### Screening crystals that contain carbon by their mean nearest-neighbour distance

The task is to find, among 10 crystals that contain carbon, a crystal with a mean nearest-neighbour distance of 1.632 Å, give or take 0.020 Å. Calculations with PBEsol, carried out in VASP, are made for one candidate after another. Below, the candidates are listed together with their mean atomic mass, which is already known.

```json
[
  {"candidate": "GeSiC2", "structure": "Cm", "mean atomic mass (u)": 31.2},
  {"candidate": "ZrMoCS", "structure": "P3m1", "mean atomic mass (u)": 57.8},
  {"candidate": "HfMoCN", "structure": "P-6", "mean atomic mass (u)": 75.1},
  {"candidate": "VAlC2", "structure": "R-3m", "mean atomic mass (u)": 25.5},
  {"candidate": "La3TlC", "structure": "Pm-3m", "mean atomic mass (u)": 126.6},
  {"candidate": "Nb6WP5C2", "structure": "P3m1", "mean atomic mass (u)": 65.7},
  {"candidate": "ScMoC2", "structure": "P6_3/mmc", "mean atomic mass (u)": 41.2},
  {"candidate": "K2MgC2O6", "structure": "R-3m", "mean atomic mass (u)": 20.2},
  {"candidate": "Zr6As5C", "structure": "C2/m", "mean atomic mass (u)": 77.8},
  {"candidate": "ZrSi3Ge2C2", "structure": "R3m", "mean atomic mass (u)": 43.1}
]
```

Since earlier results for crystals that contain carbon show that a higher mean atomic mass mostly goes with a larger mean nearest-neighbour distance, the mean atomic mass of each candidate serves as a guide in choosing which one to try.

1. We start with HfMoCN, for which the calculation gives 2.091 Å.
2. Since the value lies above the target, we turn to a crystal with a lower mean atomic mass, namely GeSiC2 with 31.2 u, and obtain 1.904 Å.
3. Because the last value is too high, the next candidate should have a lower mean atomic mass. K2MgC2O6, at 20.2 u, is chosen and yields 1.628 Å.

This crystal is therefore the one the search was looking for.